## Search over biaxial strain in the (0001) plane for a target strain normal to the plane of SiO2 (P3_121)

Runs with PBE in SIESTA 5.4.2 were carried out on SiO2 (P3_121) to find the biaxial strain in the (0001) plane that gives a strain normal to the plane of 0.54 %, within 0.05 %. For this question, results can be obtained at -1.5, -0.75, +0.75 and +1.5 % only.

A first run was made at -0.75 %, giving 0.22 %. The result so far is too low. Given that a crystal that is stretched in a plane usually gets thinner across it, the appropriate next setting is -1.5 %, and the value obtained with it is 0.51 %. The tolerance is met, so the search is ended here.